Among 13 crystals that contain niobium, I searched for one with a Young's modulus within 10 GPa of 284 GPa, calculating the candidates one at a time with PET-OMat-S in UPET 0.3.1. For each candidate, the formation energy is already known from earlier calculations. I collect these values in the following table.

| candidate | structure | formation energy (eV/atom) |
|---|---|---|
| Ta3NbN2 | P3m1 | -0.8286 |
| TiNbPC | R3m | -0.8114 |
| TaNb5N6 | P-62m | -1.0815 |
| Ti2Nb3CrN6 | Cm | -1.1264 |
| NbNiWSi6 | I4mm | -0.2767 |
| TiNbAl2Co4 | P4/mmm | -0.5264 |
| Nb5MnGe2 | P-4m2 | -0.2238 |
| HfNb2CrC4 | R3m | -0.4428 |
| Zr2NbCN2 | P-3m1 | -1.2535 |
| NbVN2 | Fdd2 | -1.1287 |
| NbReSi4 | C2/m | -0.4265 |
| NbMo2 | P4/mmm | -0.0812 |
| NbCrMo | Imma | 0.0405 |

For crystals that contain niobium, earlier results indicate that a higher formation energy mostly goes with a smaller value of Young's modulus, and I chose the candidates with this in mind. For the first candidate, Zr2NbCN2, the Young's modulus is 373 GPa. Since the result is too high, the next candidate has a higher formation energy. I chose TiNbPC (-0.8114 eV/atom), which gives 282 GPa. So this is the crystal that the search was meant to find, reached after two runs.